**Looking through crystals that contain gallium for a given maximum zone-centre phonon frequency without LO shift**

Which of these 13 crystals that contain gallium has a maximum zone-centre phonon frequency without LO shift of 176 cm⁻¹, within 20 cm⁻¹? The maximum zone-centre phonon frequency without LO shift is calculated for one candidate at a time with PET-OMat-S in UPET. Already known for all candidates is the mean atomic mass, listed below.

\begin{tabular}{lrr}
\hline
candidate & structure & mean atomic mass (u) \\
\hline
GaIn3N4 & Cm & 58.78 \\
AlGa2In3As6 & C2 & 80.03 \\
YGa4N5 & R-3m & 43.78 \\
Ga2InBSb4 & Pmm2 & 94.01 \\
YGa2N3 & P3m1 & 45.06 \\
AlGa3In2N6 & Cm & 45.82 \\
NaGaHg2Se3S & Cm & 95.36 \\
AlGa6Sb7 & R3m & 92.69 \\
Ga3InN4 & P-43m & 47.50 \\
AlGaNi2Cu2Ru2 & P4mm & 67.92 \\
MnGaPt & half-Heusler & 106.58 \\
TiGa3 & I4/mmm & 64.26 \\
Al5GaSb3As3 & P3m1 & 66.22 \\
\hline
\end{tabular}

In earlier results for crystals that contain gallium, the maximum zone-centre phonon frequency without LO shift was mostly lower where the mean atomic mass was higher. This helps decide which candidate to try.

Candidate one is Al5GaSb3As3, which gives 358 cm⁻¹.

The last result sits above the target. Next comes AlGa6Sb7, with its higher mean atomic mass of 92.69 u, and it gives 313 cm⁻¹.

That is above the target. A crystal with a higher mean atomic mass should help, so MnGaPt (106.58 u) is next, giving 188 cm⁻¹.

That fits the target of 176 cm⁻¹. The crystal is found after three runs.